We search for the strain along [11-20] under uniaxial stress that gives WMo3Te7Se (P3m1) a transverse strain of -0.339 % within 0.060 %. The transverse strain is calculated with rev-vdW-DF2 in VASP. Only the settings -3, -1.5, +1.5 and +3 % are available for calculation.

The search starts at +3 %, which gives -0.651 %. The search has so far given a value that is too low. We used the fact that a crystal that is stretched in one direction usually shrinks across it to choose the next setting. That setting is +1.5 %. The result is -0.319 %. This result matches the target of -0.339 % within the tolerance. The search ends here, after two runs. Interpolating between the runs, the exact target of -0.339 % lies at about +1.59 %.